**Picking one of the crystals that contain lithium by its electronic permittivity**

This search covers 11 crystals that contain lithium. The aim is an electronic permittivity of 2.26, within 0.09, calculated with PBEsol in Quantum ESPRESSO 7.5, one crystal after another.

Below, the table gives each candidate with its minimum direct gap from earlier calculations.

<table>
<tr><th>candidate</th><th>structure</th><th>minimum direct gap (eV)</th></tr>
<tr><td>LiI</td><td>rock salt</td><td>4.350</td></tr>
<tr><td>LiGeBO4</td><td>I-4</td><td>4.987</td></tr>
<tr><td>Li2HfF6</td><td>P-31m</td><td>7.826</td></tr>
<tr><td>LiNbO3</td><td>R-3</td><td>3.975</td></tr>
<tr><td>LiAlO2</td><td>P4_12_12</td><td>4.640</td></tr>
<tr><td>Na3LiBr4</td><td>P-43m</td><td>4.207</td></tr>
<tr><td>LiBr</td><td>rock salt</td><td>4.985</td></tr>
<tr><td>Li6I3N</td><td>P-3m1</td><td>2.211</td></tr>
<tr><td>LiNO3</td><td>R-3c</td><td>3.423</td></tr>
<tr><td>LiZnAlF6</td><td>P312</td><td>6.145</td></tr>
<tr><td>Li4NCl</td><td>R-3m</td><td>1.937</td></tr>
</table>

The choice follows a trend from earlier results: in crystals that contain lithium, the minimum direct gap and electronic permittivity mostly move in opposite directions, so a larger minimum direct gap points to a lower electronic permittivity.

We start with Na3LiBr4 and get 2.46.

Too high. We pick LiAlO2 with a larger minimum direct gap of 4.640 eV and obtain 2.79.

LiAlO2 breaks the expected trend and moves the value away from the target. We note that the minimum direct gap is not everything and continue. We need a lower value and turn to LiZnAlF6, with a larger minimum direct gap of 6.145 eV. It returns 2.26.

This is the crystal we want, and the search ends.